The question is which of 14 crystals of three elements has a minimum direct gap of 6.44 eV, within 0.10 eV. We calculate the minimum direct gap with PBE0@PBE in GPAW, one candidate at a time. Before these calculations, the crystal structures had already been relaxed with PBE.

For each candidate the mean atomic mass is already available, as listed below.

```json
[
  {"candidate": "GeSn3O8", "structure": "C2/m", "mean atomic mass (u)": 46.4},
  {"candidate": "ZnSnN2", "structure": "Pna2_1", "mean atomic mass (u)": 53.0},
  {"candidate": "HfSiO4", "structure": "Cmmm", "mean atomic mass (u)": 45.1},
  {"candidate": "Hf3SnO8", "structure": "Pmm2", "mean atomic mass (u)": 65.2},
  {"candidate": "ZrHf2O6", "structure": "P-3m1", "mean atomic mass (u)": 60.5},
  {"candidate": "HfSi3O8", "structure": "Immm", "mean atomic mass (u)": 32.6},
  {"candidate": "ZrSiO4", "structure": "R-3m", "mean atomic mass (u)": 30.6},
  {"candidate": "HfPtSi", "structure": "half-Heusler", "mean atomic mass (u)": 133.9},
  {"candidate": "Zr5SiN8", "structure": "I-4", "mean atomic mass (u)": 42.6},
  {"candidate": "Al2GaP3", "structure": "P3m1", "mean atomic mass (u)": 36.1},
  {"candidate": "Zr3HfS8", "structure": "P1", "mean atomic mass (u)": 59.1},
  {"candidate": "Si3SnO8", "structure": "P3m1", "mean atomic mass (u)": 27.6},
  {"candidate": "MgZnF4", "structure": "P-42_1m", "mean atomic mass (u)": 27.6},
  {"candidate": "AuBS2", "structure": "I-42d", "mean atomic mass (u)": 68.0}
]
```

So for crystals of three elements, the earlier results suggest a rule: when the mean atomic mass is higher, the minimum direct gap is mostly smaller. We use that to pick candidates.

Let's begin with AuBS2. Its minimum direct gap is 3.22 eV. The result is below the target, so we pick a crystal with a lower mean atomic mass, namely MgZnF4 at 27.6 u, and get 8.35 eV. A straight line through the last two results puts the target at a mean atomic mass of about 42.6 u. Of the crystals left, Zr5SiN8 comes nearest with 42.6 u, and it gives 3.19 eV. If we draw a straight line through the last two points, the target sits at a mean atomic mass near 33.2 u. The closest remaining candidate is HfSi3O8, at 32.6 u, which gives 6.37 eV. So this crystal is the match, and the search ends after four runs.